**Looking through films that contain tin for a given surface energy**

Which of these 14 films that contain tin has a surface energy of 0.400 J/m², within 0.050 J/m²? We find out by running PBEsol in the unnamed plane-wave code on one candidate at a time.

Earlier calculations already give the mean nearest-neighbour distance of each candidate, so we list them here.

| candidate | crystal structure | film | mean nearest-neighbour distance (Å) |
|---|---|---|---|
| CuSn4(110) | Ccce | 8.3 Å | 2.653 |
| Fe3Sn(0001) | P6_3/mmc | 8.5 Å | 2.498 |
| HfSn2(0001) | P6_222 | 10.1 Å | 2.929 |
| Nb4Sn3(101) | I4/mmm | 3.5 Å | 2.690 |
| CoCuSn4(101) | P4/mmm | 14.4 Å | 2.647 |
| MgSnAs2(11-20) | R3m | 6.4 Å | 2.553 |
| Cd2SiSnP4(100) | I-4 | 11.5 Å | 2.351 |
| GeSn2N4(010) | P2_1/m | 5.0 Å | 1.901 |
| Sn2S3(010) | Pnma | 5.7 Å | 2.439 |
| InAuSn(0001) | R-3m | 15.3 Å | 2.839 |
| CdSnSb2(11-20) | R3m | 9.3 Å | 2.775 |
| Ca2SnO4(100) | Pbam | 11.5 Å | 2.129 |
| AuPdSn8(010) | C222 | 11.5 Å | 2.770 |
| SnTeSe(11-20) | P3m1 | 4.1 Å | 2.743 |

For films that contain tin, earlier results tell us something useful: when the mean nearest-neighbour distance is larger, the surface energy is mostly lower. So we let the mean nearest-neighbour distance steer the search.

We try CuSn4(110) first and find 0.532 J/m². The result is above the target, so we go for a larger mean nearest-neighbour distance. With SnTeSe(11-20), at 2.743 Å, we get 0.389 J/m². So this is the crystal we are looking for, and we stop after two runs.